**Locating the strain along [11-20] under uniaxial stress at which FeO (NiAs type) reaches a target Fermi velocity**

Calculations with PBE in VASP 6.6.1 determine the strain along [11-20] under uniaxial stress at which FeO (NiAs type) has a Fermi velocity of 1.78 ×10⁵ m/s, to within 0.01 ×10⁵ m/s. The available settings are limited to 0, +1.5, +3 and +4.5 %.

Starting at +1.5 %, the calculation gives 1.83 ×10⁵ m/s. The value is too high, and one run does not show the direction. A second run at +4.5 % gives 1.91 ×10⁵ m/s. By a linear estimate the target lies at about -0.4 %. The next run is at the nearest available setting, 0 %: 1.79 ×10⁵ m/s. This meets the target of 1.78 ×10⁵ m/s within tolerance, so no further runs are needed.